## Adjusting the biaxial strain in the (0001) plane to reach a target density in ZnBeTeSe (P3m1)

For ZnBeTeSe (P3m1), the aim was to find the biaxial strain in the (0001) plane at which the density reaches 5.07 g/cm³, to within 0.01 g/cm³. The calculations were made with PET-MAD-S 1.6 in UPET. Please keep in mind that the runs are restricted to -1.5, -0.75, 0, +0.75 and +1.5 %.

The starting point was 0 %, where the result was 5.13 g/cm³. With the result too high, I relied on the fact that stretching a crystal usually lowers its density. That points towards +0.75 %, which gave 5.07 g/cm³. With this result the target is met within the tolerance, after two runs.